The aim is to find the biaxial strain in the (110) plane at which the density of ZrHfPb2O6 (I4mm) reaches 9.04 g/cm³, within 0.02 g/cm³. Calculations with PET-OMat-S in UPET 0.3.1 are used. The available settings are limited to -2, -1, 0, +1 and +2 %.

The run at 0 % comes first and gives 8.80 g/cm³. The value so far is too low. Since stretching a crystal usually lowers its density, the next setting is -2 %, which gives 9.04 g/cm³. This satisfies the target within tolerance, and the search ends.